## Screening lithium-doped crystals for a target substitution energy

The goal is a substitution energy of -3.379 eV, to within 0.200 eV, among 10 lithium-doped crystals. Candidates are calculated one after another with r2SCAN in the unnamed plane-wave code.

Earlier calculations give the following changes in volume per atom for the candidates.

```
candidate  crystal structure                      defect  change in volume (%)
Co                       hcp  Li-doped, cell of 36 atoms                   0.2
CuInS2                 I-42d  Li-doped, cell of 32 atoms                   0.8
Ge3SnC4                   Pm  Li-doped, cell of 32 atoms                   0.7
NaMgBO3                 C2/c  Li-doped, cell of 36 atoms                  -0.9
Mg2Zn3S5                 R3m  Li-doped, cell of 40 atoms                  -0.7
ZnHg2Te3                  C2  Li-doped, cell of 24 atoms                  -3.5
Ag2SeO4                 Fddd  Li-doped, cell of 28 atoms                  -2.5
InCuSe2                I-42d  Li-doped, cell of 40 atoms                  -1.3
SrTiO3                I4/mcm  Li-doped, cell of 40 atoms                   1.0
HfGaNi                 P-62m  Li-doped, cell of 27 atoms                   0.0
```

Earlier results for lithium-doped crystals show that those with a larger change in volume per atom mostly have a higher substitution energy. This guides the choice of candidates.

Starting with Li-doped NaMgBO3, the substitution energy comes out at 0.061 eV. Too high, so next comes a crystal with a smaller change in volume per atom: Li-doped Ag2SeO4, at -2.5 %. It gives -3.244 eV. The crystal fits the target -3.379 eV. The search is finished.